The question was at which biaxial strain in the (110) plane the density of ZrSiO4 (I4_1/amd) reaches 4.488 g/cm³, within 0.007 g/cm³. I answered it with vdW-DF-C09 calculations in SIESTA 5.4.2. For the setting itself, the options are limited to 0, +1.5, +3 and +4.5 %.

The run at 0 % came first, with 4.631 g/cm³. With the current value too high, and given that stretching a crystal usually lowers its density, the sensible next step was +3 %. It produced 4.530 g/cm³. A straight line through the last two runs reaches the target at about +4.2 %. The nearest setting available is +4.5 %, which gave 4.483 g/cm³. That was close enough, so the search ended after three runs.